Crystals of three elements with a given maximum zone-centre phonon frequency without LO shift

Target: a maximum zone-centre phonon frequency without LO shift of 332.4 cm⁻¹ (within 20.0 cm⁻¹) among 12 crystals of three elements. Candidates are calculated one at a time with PET-MAD-S 1.6 using UPET. Earlier calculations provide the volume per atom for all candidates, as shown here.

| candidate | volume per atom (Å³) |
|---|---|
| VAuO3 (R-3) | 12.2 |
| Pb3SeS2 (C2/m) | 27.7 |
| Sc3PbB (Pm-3m) | 20.4 |
| Si3Ge3C (Cm) | 18.0 |
| Al2CuAg (P3m1) | 15.1 |
| SrPd2As2 (I4/mmm) | 19.9 |
| BaSrBi (I4/mmm) | 41.4 |
| Al6CuIr (P-6m2) | 15.3 |
| Ge5Pb4C (R3m) | 28.1 |
| TaMoC2 (R3m) | 13.4 |
| Ta4GeC3 (P-43m) | 16.3 |
| Ti2SiN (P6_3/mmc) | 12.4 |

Among crystals of three elements, a larger volume per atom has mostly gone with a lower maximum zone-centre phonon frequency without LO shift in earlier results. The choice of the next candidate relies on this, within crystals of three elements only.

Starting with SrPd2As2, the calculated maximum zone-centre phonon frequency without LO shift is 191.8 cm⁻¹.

The next candidate, Al2CuAg, has a smaller volume per atom of 15.1 Å³ and gives 339.8 cm⁻¹.

The value lies within the tolerance, so this crystal is the answer to the search.